Here we search for the strain along [1-100] under uniaxial stress that gives MgZnO2 (P-6m2) a mean nearest-neighbour distance of 2.014 Å, with a tolerance of 0.001 Å, by running rigid-ion Morse calculations in LAMMPS. Runs are available at -2, -1, 0, +1 and +2 % and at no other settings.

A first calculation at +1 % yields 2.011 Å. The value so far is too low. We know that stretching a crystal usually moves its atoms apart, so the next setting to try is +2 %. It gives 2.014 Å. That result is close enough to 2.014 Å, and we can stop.